The aim here is to find the strain along [100] under uniaxial stress that gives Al3CoCuRu (Amm2) a volume per atom of 12.75 Å³, within 0.01 Å³. I ran the calculations with CHGNet 0.3.0 in the chgnet package. The settings are limited to -2.4, -1.2, 0, +1.2 and +2.4 %, so any run has to use one of them.

The first run, at 0 %, gave 12.81 Å³. The value so far is too high. Since stretching a crystal usually gives it more volume, I moved to -1.2 %, which gave 12.78 Å³. A linear estimate from the last two runs points to about -2.4 %. I used -2.4 %, the closest available setting, and it gave 12.75 Å³. Since this lies within the tolerance, no further runs were needed. The search took three runs in total.